Among 11 oxygen-doped crystals, which one reaches a change in volume per atom of 0.80 %, within 0.09 %? Calculations with PBEsol in VASP 6.6.1 go through them one at a time. Here is the distance to the site's neighbours for each candidate, taken from earlier calculations.

```
candidate  crystal structure                     defect  mean distance to neighbours (Å)
WMo3C4                 P-6m2  O-doped, cell of 24 atoms                           2.2010
Sc2GaN3                 Immm  O-doped, cell of 30 atoms                           2.2651
Li4NF                 I4_1/a  O-doped, cell of 48 atoms                           2.0803
GaInN2                   R3m  O-doped, cell of 28 atoms                           2.1223
MoB2                  P6/mmm  O-doped, cell of 24 atoms                           1.7534
TaNb5C6                  R32  O-doped, cell of 24 atoms                           2.1758
Ga3InN4                 P3m1  O-doped, cell of 32 atoms                           2.0989
GaIn2P3                I-4m2  O-doped, cell of 30 atoms                           2.2639
ZrHfC2                  R-3m  O-doped, cell of 28 atoms                           2.3619
AlGaPN                    Pm  O-doped, cell of 32 atoms                           2.1926
MgSnN2                 P-6m2  O-doped, cell of 32 atoms                           2.2090
```

In earlier results for oxygen-doped crystals, a smaller change in volume per atom mostly came with a larger distance to the site's neighbours, so the distance to the site's neighbours serves as a guide.

The search opens with O-doped TaNb5C6, and the result is −0.31 %. Too low, so the next pick has a smaller distance to the site's neighbours. That is O-doped Li4NF, at 2.0803 Å, and it comes out at 0.79 %. That is a match, which ends the search after two runs.